The aim was to find the share of As replaced by Bi that brings the lattice parameter a of InAs (zinc blende) to 6.75 Å, within 0.03 Å. I calculated it with r2SCAN+D4 in the unnamed code. Calculations are possible at 0, 25, 50, 75 and 100 % only, and at no other setting.

I started at 50 %, which gives 6.41 Å. Since the result is too low and one run cannot show the direction, I ran a second calculation at 75 %. The result is 6.57 Å. The change went the right way but fell short. Going further, to 100 %, gives 6.73 Å. This is within the tolerance, so I ended the search here.